For SiO2 (Pna2_1) I look for the strain along [001] under uniaxial stress at which the band gap comes to 5.75 eV, within 0.01 eV, using PBE+D3(BJ) calculations in VASP 6.6.1. My calculations are limited to the following settings: 0, +1.2, +2.4 and +3.6 %.

The first run, at +2.4 %, gives 5.68 eV.

Too low, then. I do not yet know which way to move, so I try +3.6 %, which gives 5.63 eV.

A linear estimate based on the last two runs points to about +0.7 %. At +1.2 %, the nearest available setting, the result is 5.73 eV.

Right direction, too small a step. Moving on to 0 %, I find 5.78 eV.

The target 5.75 eV lies between the results for 0 % and +1.2 %, which are neighbouring settings, but neither is close enough. The nearer of the two is +1.2 %, with 5.73 eV. A straight line between them would reach the target at about +0.7 %.